To find which of 16 films that contain barium reaches an electron affinity of 4.804 eV, to within 0.100 eV, the candidates go through LDA calculations in VASP 6.6.1 one at a time. Earlier calculations give the band gap of each candidate, as listed below.

| candidate | crystal structure | film | band gap (eV) |
|---|---|---|---|
| BaS(110) | rock salt | 13.3 Å | 1.614 |
| Ba2SrS3(001) | – | 9 Å, Ba at the surface | 1.724 |
| BaBiClO2(100) | Cmcm | 8.7 Å | 1.634 |
| BaCdTe2(110) | – | 10 Å, Cd at the surface | 0.375 |
| Ba2Cu2O3(100) | – | 13 Å, Ba at the surface | 1.734 |
| BaCa2Sb2(11-20) | P-3m1 | 7.6 Å | 0.782 |
| BaPbTe2(110) | – | 10 Å, Pb at the surface | 0.703 |
| Ba2PCl(11-20) | R-3m | 4.6 Å | 1.237 |
| Ba2SnO4(001) | I4/mmm | 19.8 Å | 2.720 |
| BaSrSnO4(001) | – | 13 Å, Sr at the surface | 2.807 |
| BaSrCuBrO2(11-20) | R3m | 8.2 Å | 1.547 |
| BaSrTe2(110) | – | 10 Å, Sr at the surface | 1.506 |
| BaSnS2(010) | P2_1/c | 17.8 Å | 1.623 |
| BaCO3(001) | Pnma | 8.9 Å | 3.636 |
| BaSnPbO4(001) | – | 13 Å, Pb at the surface | 2.394 |
| BaTe(110) | – | 10 Å, Ba at the surface | 1.414 |

Within films that contain barium, earlier results link a larger band gap to a smaller electron affinity in most cases. That link steers the choice. We begin with Ba2SrS3(001). Its electron affinity comes out as 2.031 eV. That is too low, so the next candidate should have a smaller band gap: BaCdTe2(110), at 0.375 eV. It gives 5.505 eV. A linear estimate from the last two results points to a band gap near 0.647 eV. The closest remaining candidate is BaPbTe2(110), with 0.703 eV, and its result is 4.804 eV. This is the crystal the search was looking for, found after three runs.